### Finding a chosen density among crystals that contain cadmium

The target is a density of 6.054 g/cm³, within 0.100 g/cm³. There are 15 crystals that contain cadmium to choose from. Candidates are calculated one by one, using PET-MAD-S 1.6 in UPET 0.3.1.

The table lists the mean atomic mass of each candidate. These values are already known.

| candidate | structure | mean atomic mass (u) |
|---|---|---|
| Mg3ZnCd2Hg2Se8 | Cm | 87.3 |
| Tl2CdSnTe4 | I-42m | 143.8 |
| Cd4TeSe2S | P3m1 | 95.9 |
| BeCdF4 | Cmmm | 32.9 |
| CdHgTeS | P3m1 | 118.2 |
| Cs2CdHgF6 | Fm-3m | 69.3 |
| RbCdGeAs2 | P-1 | 84.1 |
| Mg4CdSe2S3 | R3m | 46.4 |
| HgCdSe2 | Cm | 117.7 |
| Mg2ZnCdO4 | P3m1 | 36.3 |
| Zn3CdF8 | C2/m | 38.4 |
| Mg2ZnCdS4 | Pm | 44.3 |
| Cd5Te4S | R3m | 110.5 |
| ZnCd3TeSeS2 | Pm | 84.2 |
| MgCdHg2S4 | Pmm2 | 83.3 |

The choice is guided by earlier results. In crystals that contain cadmium, the mean atomic mass and the density mostly rise together. A higher mean atomic mass points to a higher density.

1. HgCdSe2 is calculated first. The result is 6.667 g/cm³.
2. That is too high. So the next crystal should have a lower mean atomic mass. The choice is Cd4TeSe2S, with a mean atomic mass of 95.9 u. It gives 5.418 g/cm³.
3. A straight line through the last two results puts the target at a mean atomic mass of about 107.0 u. Among the crystals left, Cd5Te4S comes nearest, at 110.5 u. It gives 5.540 g/cm³.

In all, three runs were made. None of them gave the wanted crystal. By the rule that guided the search, its mean atomic mass should be between 110.5 u and 117.7 u. No untried candidate has a mean atomic mass in that range. The closest value, 5.540 g/cm³, was found for Cd5Te4S.